Calculations with AM05 in VASP were made to find at which pressure the lattice parameter a of SnPb4Se2S3 (I4/mmm) would come to 4.1803 Å, with a tolerance of 0.0050 Å. Calculations could be performed at 0, 1, 2 and 4 GPa, and at these settings alone.

At 0 GPa, the first calculation yielded 4.2299 Å.
The value obtained so far was too high. Since pressure usually shortens the lattice parameters, the next run used 1 GPa, which gave 4.2033 Å.
A straight line through the last two runs reached the target at about 1.9 GPa. The nearest available setting was 2 GPa, which gave 4.1793 Å.
This lay within the tolerance of the target, and the search ended there after three runs.